Runs at different values of the pressure were performed with SevenNet-0 in SevenNet in order to bring the volume per atom of PdPtTe2 (P-3m1) to 21.95 Å³, within 0.04 Å³. Only the settings 0, 1, 2, 3 and 4 GPa could be sampled in the runs.

A first run at 0 GPa gives 22.37 Å³.
The last value was found to be too high. This points to the side of 1 GPa, because pressure lowers the volume per atom, and a value of 22.15 Å³ was obtained with that setting.
The last two runs define a straight line that meets the target near 1.9 GPa. The closest setting that can be used is 2 GPa, which gives 21.95 Å³.
The target value, 21.95 Å³, is thus reached within the tolerance, and the search was stopped.